We are looking for a crystal with a Debye temperature of 258.8 K, give or take 20.0 K, among 10 crystals that contain scandium. Each candidate is calculated in turn with RPBE, using SIESTA 5.4.2. Known values of mean atomic mass for all candidates:

```
candidate,structure,mean atomic mass (u)
ScAg,CsCl type,76.41
ScGaCu2O4,P-3m1,38.22
ScPt,CsCl type,120.02
Sc3AlO6,R3,25.78
Sc3GaC,Pm-3m,43.32
LaSc3O6,R3,36.98
Y2ScAlN4,P2/m,38.22
Sc3InN4,P4/mmm,38.21
ScInO3,R32,41.55
ScCd,CsCl type,78.68
```

For crystals that contain scandium, earlier data show a lower Debye temperature mostly accompanying a higher mean atomic mass. That trend informs which candidate comes next. First up is ScInO3, which gives 486.5 K. That is too high, so a crystal with a higher mean atomic mass is next: ScAg, whose mean atomic mass is 76.41 u. It gives 289.8 K. Linear estimate from the last two results: a mean atomic mass of about 81.90 u. The closest remaining candidate is ScCd, at 78.68 u, which gives 284.6 K. Too high. Moving to a higher mean atomic mass, we try ScPt (120.02 u), which gives 262.3 K. ScPt meets the target with 262.3 K, after four runs in all.